## Choosing the share of P replaced by As that gives ThP (CsCl type) a target Debye temperature

The task: find the share of P replaced by As at which ThP (CsCl type) has a Debye temperature of 232.29 K, give or take 1.00 K. Each trial is an r2SCAN calculation run in the unnamed code. For this exercise, a calculation can be done at 0, 25, 50, 75 and 100 %, but not in between or beyond these values.

The first run, at 100 %, gives 213.93 K. We began at one end of the range and got a value below the target. The search can only continue in one direction now. Trying 50 % gives 225.75 K. Drawing a straight line through the last two points, we expect the target near 22 %. We run the closest setting, 25 %, and get 232.57 K. The run at 25 % gives 232.57 K, which meets the target of 232.29 K. In all, the search needed three runs.